### Searching crystals that contain tin for a given minimum direct gap

The task is to find, among 10 crystals that contain tin, a crystal whose minimum direct gap is 3.2 eV within 0.1 eV. I run MS2 in VASP for one candidate after another. I took crystal structures that had already been relaxed with r2SCAN.

Below is the mean atomic mass of all candidates, known before the search.

```
candidate,mean atomic mass (u)
Mg2GeSnS6 (R3),43.2
RbSn2P3O12 (R-3),33.8
AlAgSnTe4 (I-4),109.1
NaLaHfSnO6 (I-4),55.5
RbSn2As3O12 (R-3),41.1
RbSn2Sb3O12 (R-3),48.9
Sn2OF2 (P4_2/nmc),58.3
RbSn2N3O12 (R-3),30.9
Mg2GeSnO6 (R3),33.6
Sc2SnTe (I-42d),84.1
```

I choose the candidates using a trend from earlier results: among crystals that contain tin, the minimum direct gap is mostly smaller where the mean atomic mass is higher. My first calculation is for Mg2GeSnS6, which gives 1.7 eV. Too low. The next candidate should have a lower mean atomic mass, so I pick RbSn2N3O12 (30.9 u), which gives 3.2 eV. So this crystal is the one I wanted, and I stop here.